## Screening films that contain iodine by ionisation energy

Which of 12 films that contain iodine has an ionisation energy of 7.31 eV, within 0.04 eV? We calculate the ionisation energy for one candidate at a time with HSE06 in VASP 6.6.1. These calculations start from structures relaxed with PBE. The table below lists the band gap of each candidate from earlier calculations.

```
candidate         crystal structure                     film  band gap (eV)
Cu2HgI4(101)                  I-42m                   16.7 Å          1.916
CsI3(001)                      Pnma                   10.5 Å          2.836
Mg2AsI(11-20)                   R3m                    4.4 Å          2.567
LiI(10-10)                 wurtzite                   15.8 Å          5.348
Li2ICl(11-20)                  R-3m                    8.0 Å          4.894
CsRbI2(11-20)                     –  11 Å, Rb at the surface          4.363
CuI(10-10)                 wurtzite                   14.9 Å          2.783
K2IBr(110)                   P4/mmm                   14.8 Å          4.300
ScSnSe2I(100)                 I-4m2                    9.0 Å          2.079
Li2HIO(001)                    Pnma                    6.6 Å          4.910
Hg2As3I(001)                   C2/c                    4.2 Å          1.975
Cs2RbTlI4(11-20)                  –  11 Å, Tl at the surface          4.341
```

Within films that contain iodine, earlier results show that the ionisation energy is mostly higher when the band gap is larger. Candidates are chosen with this in mind. The first candidate is K2IBr(110). Its ionisation energy comes out as 5.98 eV. The result falls short of the target. We pick a crystal with a larger band gap, LiI(10-10) at 5.348 eV, and obtain 7.30 eV. With this result the target of 7.31 eV is met, and the search among the crystals is complete.